**Target Debye temperature within a group of crystals that contain antimony**

Target: a Debye temperature of 252 K, within 6 K. Candidates: 12 crystals that contain antimony. Each is calculated in turn with MACE-MPA-0+D3(BJ) in MACE 0.3.16. The mean atomic mass is known for all candidates and is given here.

```json
[
  {"candidate": "Al3SbAs2 (Imm2)", "mean atomic mass (u)": 58.76},
  {"candidate": "Pb4BiSb3O14 (R-3m)", "mean atomic mass (u)": 73.96},
  {"candidate": "Ga4SbAsP2 (P-42m)", "mean atomic mass (u)": 67.19},
  {"candidate": "AlGa5Sb2As4 (P1)", "mean atomic mass (u)": 76.57},
  {"candidate": "In3Sb3Te4SeS4 (Cm)", "mean atomic mass (u)": 95.16},
  {"candidate": "K5NaSb2O8 (P2)", "mean atomic mass (u)": 36.87},
  {"candidate": "CuSiSbS (R3m)", "mean atomic mass (u)": 61.36},
  {"candidate": "Al4SbAsP2 (R3m)", "mean atomic mass (u)": 45.82},
  {"candidate": "TaSbO4 (Cmmm)", "mean atomic mass (u)": 61.12},
  {"candidate": "Ga2SbP (Pmc2_1)", "mean atomic mass (u)": 73.05},
  {"candidate": "Zn4Si3GeSb8 (P-4)", "mean atomic mass (u)": 87.03},
  {"candidate": "AlGa5Sb4As2 (C2)", "mean atomic mass (u)": 84.37}
]
```

For crystals that contain antimony, earlier results indicate that the Debye temperature is mostly lower where the mean atomic mass is higher. The search uses this to decide which candidate to try.

Run 1 is Zn4Si3GeSb8. Its Debye temperature comes out as 205 K.

Too low, so the search moves to a lower mean atomic mass. Pb4BiSb3O14 has 73.96 u and gives 355 K.

The last two results, joined by a straight line, point to a mean atomic mass of about 82.93 u. AlGa5Sb4As2, at 84.37 u, is the closest left. It gives 256 K.

This is the crystal searched for. The search ends.